At what pressure does Ti2Sn (P6_3/mmc) have a change in volume per atom of −3.619 %, to within 0.200 %? I find out with calculations in VASP 6.6.1, using PBEsol. For this question I am restricted to runs at 2.5, 5, 7.5 and 10 GPa.

A first calculation at 10 GPa yields −6.670 %. The first run used a setting at one end of the available range, and its result was too low. Only the settings on one side of it are left, so I run 7.5 GPa next. It gives −5.211 %. From the last two runs, a straight line points to about 4.8 GPa. At 5 GPa, the nearest available setting, the result is −3.630 %. With this value inside the tolerance, the search is complete after three runs.